We have 10 crystals that contain selenium and want one with a transverse speed of sound of 1.37 km/s, within 0.05 km/s. The transverse speed of sound is calculated for one candidate at a time, with MACE-MPA-0 using MACE 0.3.16.

Each candidate's mean atomic mass is known in advance. The values are as follows.

```
candidate   structure  mean atomic mass (u)
Hg3SeS2            Cm                124.14
Zn4HgSe2S3        R3m                 71.62
La2Se2S         P-6m2                 93.56
In2CuAsSe2      I-4m2                 87.67
LiAgB2Se4         I-4                 56.54
Co3Ge2Se2        R-3m                 68.57
SnPbSeS          Pmm2                109.24
FeSeS          Pmn2_1                 55.63
Hg4Te2SeS        Pmm2                146.07
In2SeS         P4/nmm                 85.17
```

For crystals that contain selenium, a higher mean atomic mass has mostly gone together with a lower transverse speed of sound in earlier results. We use this to decide which candidate to try.

For the first candidate, In2SeS, the transverse speed of sound is 1.66 km/s. Too high. La2Se2S, with a higher mean atomic mass of 93.56 u, comes next. It yields 1.72 km/s. The rule of thumb does not hold for La2Se2S, whose result lies further from the target. Clearly more than the mean atomic mass counts here, and we continue. Because the last result is too high, the search moves to a crystal with a higher mean atomic mass, namely SnPbSeS (109.24 u). The result is 1.44 km/s. This is too high, so a crystal with a higher mean atomic mass comes next: Hg3SeS2, with 124.14 u. It gives 1.36 km/s. This matches the target within the tolerance, so this crystal is the one we were looking for.